For HC5SIO (P2_1/c), the question was at which pressure its lattice parameter b would equal 6.5493 Å, to within 0.0040 Å. Runs with rVV10 in the unnamed plane-wave code were made to answer it. Runs could be performed only at 0, 1.5, 3, 4.5 and 6 GPa.

At 0 GPa, the first run gave 6.6251 Å.

At this stage the result was too high. It is known that pressure usually shortens the lattice parameters, so the search moved to 3 GPa. There the value was 6.5897 Å.

A straight line through the last two runs reached the target at about 6.4 GPa. The nearest available setting was 6 GPa, which gave 6.5518 Å.

The search was therefore finished, having reached 6.5493 Å within the tolerance.